At which biaxial strain in the (001) plane does the mean nearest-neighbour distance of HfO2 (P4_2/nmc) come to 2.0949 Å, within 0.0010 Å? We answer this with PBEsol calculations in Quantum ESPRESSO. Runs are available at 0, +1, +2 and +3 % and at no other setting.

A first calculation at 0 % gives 2.0669 Å. With the value too low, the study turns to the side that the physics favours, because stretching a crystal usually moves its atoms apart. It runs +2 % and obtains 2.0861 Å. From the last two runs, a linear estimate puts the target at about +2.9 %. The run at +3 %, the nearest available setting, returns 2.0954 Å. The result lies within the tolerance, which ends the search after three runs.